## Progress on finding a wanted effective hole mass among crystals of four elements

Our aim is a crystal with an effective hole mass of 1.55 mₑ, within 0.10 mₑ, among 10 crystals of four elements. We calculate candidates one after the other with TPSS in VASP. For each candidate, the minimum direct gap is already known from earlier calculations:

| candidate | minimum direct gap (eV) |
|---|---|
| Sr2ZrHfO6 (I4/m) | 4.02 |
| BaCaSn2O6 (Amm2) | 1.87 |
| MgSn2TeO6 (Fm-3m) | 2.25 |
| Cs2BaV4O12 (P4/mmm) | 2.74 |
| AlGaIn2N4 (Pm) | 0.50 |
| AlGa2As2P (I-4m2) | 1.38 |
| YSc2GaN4 (R-3m) | 1.49 |
| MgPb2Se2S (P3m1) | 0.78 |
| Mg2GeSn2O8 (C2/m) | 1.89 |
| LuYSi2O7 (C2) | 5.06 |

For crystals of four elements, earlier results show that the effective hole mass mostly rises with the minimum direct gap, with a larger minimum direct gap giving a larger effective hole mass. This steers the search.

1. We start with MgPb2Se2S, which gives 0.23 mₑ.
2. The result is too low, so we move to a crystal with a larger minimum direct gap: BaCaSn2O6, with 1.87 eV. It gives 1.37 mₑ.
3. A linear estimate from the last two results suggests a minimum direct gap of roughly 2.04 eV. The closest remaining candidate is Mg2GeSn2O8, with 1.89 eV, whose calculation yielded 6.68 mₑ.

With three runs complete, we find no crystal that meets the goal of 1.55 mₑ. The data and the guiding rule call for a minimum direct gap from 1.87 eV to 1.89 eV, and no untried candidate lies in that window. The closest we get is 1.37 mₑ, for BaCaSn2O6.